Calculations with RPBE in VASP were used to find the strain along [001] under uniaxial stress giving BeGeP2 (I-42d) a uniaxial stress of 3.69 GPa, within 0.40 GPa. No runs were possible between or beyond the listed settings, which were -3, -1.5, +1.5 and +3 %.

At −1.5 %, the first run gave −1.83 GPa.

The result up to this point was too low, and more stretching needs more tensile stress. The search therefore went on with +3 %, which gave 3.77 GPa.

That met the target of 3.69 GPa within the tolerance, so the search stopped.

The runs, interpolated, placed an exact 3.69 GPa near +2.94 %.